### A search of crystals that contain phosphorus for a chosen effective hole mass

Which of 14 crystals that contain phosphorus comes to an effective hole mass of 0.20 mₑ, give or take 0.01 mₑ? To find out, PBE calculations in CP2K are run for one candidate at a time. All structures were first relaxed with r2SCAN, and the properties were then calculated on those geometries. Earlier calculations give the band gap of each candidate, as listed in the table below.

```
candidate           band gap (eV)
Al2GaP3 (Imm2)              1.623
AlBP2 (P3m1)                0.595
Al4In2SbAs3P2 (Cm)          0.809
Al5In2As6P (Cm)             1.239
GaIn4P5 (R3m)               0.468
Y2Mg3P4 (P-43m)             1.447
Al2AsP (P3m1)               1.710
AlGa3In2P6 (Cm)             0.596
GaInP2 (Cm)                 0.560
CrPO4 (Cmcm)                1.004
SrCaZn4P4 (C2/m)            0.868
GaAlP2 (Cm)                 0.749
Al2Ga3InP6 (Cm)             0.626
GaB2PN2 (P3m1)              0.848
```

Among crystals that contain phosphorus, a larger band gap has generally gone together with a larger effective hole mass in earlier results, which helps to decide which candidate to try.

The first candidate is Y2Mg3P4, with a calculated effective hole mass of 0.52 mₑ. That is too high, so a crystal with a smaller band gap is chosen next: Al5In2As6P, whose band gap is 1.239 eV. It gives 0.22 mₑ. Since the result lies above the target, the next candidate should have a smaller band gap. The crystal SrCaZn4P4, with 0.868 eV, gives 0.21 mₑ. The result lies within the allowed deviation from the target, and this crystal ends the search.